To find the pressure that brings the volume per atom of NbP (I4_1md) to 15.321 Å³ within 0.050 Å³, a series of PET-OMAD-S calculations was run in UPET 0.3.1. Calculations are, however, available only at 0, 3, 6 and 12 GPa, so the answer must be drawn from these settings alone.

We begin at 0 GPa, which gives 15.572 Å³. It is known that pressure lowers the volume per atom. As the result obtained so far is too high, the search moves accordingly to 6 GPa, where the value is 15.082 Å³. Drawing a straight line through the two most recent results, one expects the target at roughly 3.1 GPa. At 3 GPa, the nearest available setting, the value is 15.316 Å³. This falls within the tolerance, and the search concludes after three runs.